We want a density of 5.67 g/cm³ for GaInSb2 (R3m), within 0.01 g/cm³. The setting to change is the share of Sb replaced by As. All runs are LDA calculations in CP2K 2026.2. We can only run the calculation at 0, 16.7, 66.7, 83.3 and 100 %. No other settings are available.

The first setting is 0 %. It gives 5.77 g/cm³. We started at an extreme setting. The value there is too high. This leaves settings on one side only. Next comes 66.7 %, with a result of 5.67 g/cm³. This meets the target. The search is over after two runs.